The band gap of crystals that contain magnesium and the closest match to a target

Among 11 crystals that contain magnesium, which one reaches a band gap of 3.6 eV within 0.3 eV? PBE calculations in Elk 10.4.9 test one candidate at a time. Relaxation of the crystal structures was done first, with LDA. The table lists the known mean atomic mass of every candidate.

```
candidate           mean atomic mass (u)
MgO (zinc blende)                  20.15
MgO (rock salt)                    20.15
MgTe (zinc blende)                 75.95
BaMg2Bi2 (P-3m1)                  120.78
NaMgP (P6_3mc)                     26.09
Na2MgCd (P6_3/mmc)                 45.67
MgH2 (rutile)                       8.77
MgF2 (rutile)                      20.77
MgIn3 (Cu3Au type)                 92.19
MgHgSe2 (P-4m2)                    95.71
MgF2 (Pa-3)                        20.77
```

The search is guided by a trend seen in earlier results for crystals that contain magnesium: where the mean atomic mass is higher, the band gap is mostly smaller. The calculation for MgHgSe2 comes first and yields 0.7 eV. This is too low, so the next candidate has a lower mean atomic mass: Na2MgCd, at 45.67 u. It gives 0.0 eV. Against the rule of thumb, Na2MgCd moved the result away from the target. The mean atomic mass alone does not decide the outcome. To raise the result, a crystal with a lower mean atomic mass is taken: MgH2 (8.77 u). Its result is 3.8 eV. The result lies within the tolerance, so this crystal is the one sought. The search took three runs.